## Selection of a crystal from films that contain selenium for a set ionisation energy

A search was made among 11 films that contain selenium for an ionisation energy of 4.601 eV, within 0.050 eV, with each candidate calculated in turn using PBE in VASP. These calculations were performed on structures relaxed in advance with PBEsol. Earlier calculations had already provided the band gap for each candidate, as shown below.

| candidate | crystal structure | film | band gap (eV) |
|---|---|---|---|
| Zn2Cd3Se2S3(11-20) | R3m | 6.1 Å | 1.8 |
| Sc2GeTe3Se(100) | Imm2 | 14.3 Å | 0.4 |
| Na3SbSe4(001) | I-43m | 11.1 Å | 1.3 |
| Cd2TeSe(11-20) | R3m | 4.5 Å | 1.9 |
| Sc2TeSeO(11-20) | R3m | 3.7 Å | 1.4 |
| Pb5Te2Se2S(010) | R3m | 6.6 Å | 0.5 |
| Pb2TeSe(11-20) | R-3m | 4.4 Å | 1.3 |
| PbSe(110) | rock salt | 17.5 Å | 0.7 |
| ZnHg4Se5(11-20) | R3m | 4.3 Å | 1.3 |
| ScCuSe2(110) | I-42d | 8.0 Å | 0.9 |
| Pb5TeSeS3(11-20) | R3m | 6.4 Å | 0.6 |

Earlier work on films that contain selenium had shown a general tendency for a larger band gap to accompany a higher ionisation energy, and the search followed this tendency.

For ScCuSe2(110), the first candidate, the calculated ionisation energy was 5.805 eV. The value lay above the target, so the search moved to a smaller band gap. For Sc2GeTe3Se(100), with 0.4 eV, the calculation gave 4.622 eV. The value agreed with the target of 4.601 eV, so this crystal was taken as the one sought.